### Screening crystals that contain cadmium by volume per atom

In this exercise, the volume per atom of 13 crystals that contain cadmium is calculated one at a time with r2SCAN+D3(BJ) in GPAW until one comes within 0.9 Å³ of 34.8 Å³.

The mean atomic mass of each candidate is already known and is listed below:

```
candidate   structure  mean atomic mass (u)
MgCdB4H16        Cmm2                   8.9
CdSe        NiAs type                  95.7
AlCd2AuSe4      I-42m                  95.6
CdSnS2            R3m                  73.8
CdPbTe2           R3m                 143.7
CdO         rock salt                  64.2
ZnCd3Se2S2       Cmm2                  78.1
CaCd2P2         P-3m1                  65.4
MgCdSe2          P3m1                  73.7
Cd2AsCl           R3m                  83.8
Cd2AsBr           R3m                  94.9
ZnCd2Se3         P3m1                  87.9
CdTe         wurtzite                 120.0
```

For crystals that contain cadmium, the mean atomic mass and the volume per atom mostly rise together in earlier results, with a higher mean atomic mass going with a larger volume per atom. The choice below follows this. As a first candidate, ZnCd2Se3 gives 26.2 Å³. With the value below the target, CdTe is chosen for its higher mean atomic mass of 120.0 u. It yields 34.3 Å³. This crystal matches the target of 34.8 Å³ within the tolerance, so it is the one we were looking for.